## Setting the distance to the site's neighbours of ReMo3S8 (Pmm2) by way of the share of S replaced by Br

The question is at what share of S replaced by Br the distance to the site's neighbours of ReMo3S8 (Pmm2) equals 2.62 Å, give or take 0.01 Å. Each run is a PBE+D3(BJ) calculation in the unnamed code. The available settings are 0, 3.12, 6.25 and 12.5 %, and no others.

We start at 12.5 % and get 2.66 Å. We started at the end of the range, and the result came out too high. That leaves settings on one side only. Next is 6.25 %, which gives 2.62 Å. This meets the target, and we stop.